## Finding the strain along [0001] under uniaxial stress that gives Zn4TeSeS2 (P3m1) a chosen mean nearest-neighbour distance

The question is what strain along [0001] under uniaxial stress brings the mean nearest-neighbour distance of Zn4TeSeS2 (P3m1) to 2.3929 Å, give or take 0.0009 Å. It is settled by SevenNet-0+D3(BJ) calculations in SevenNet 0.13.0. Calculations are limited to -2, -1, 0, +1 and +2 %.

The first run, at 0 %, gives 2.3981 Å. −1 % is tried next because the value so far is too high and stretching a crystal usually moves its atoms apart. The result is 2.3934 Å. This lies close enough to the target of 2.3929 Å, and the search stops after two runs.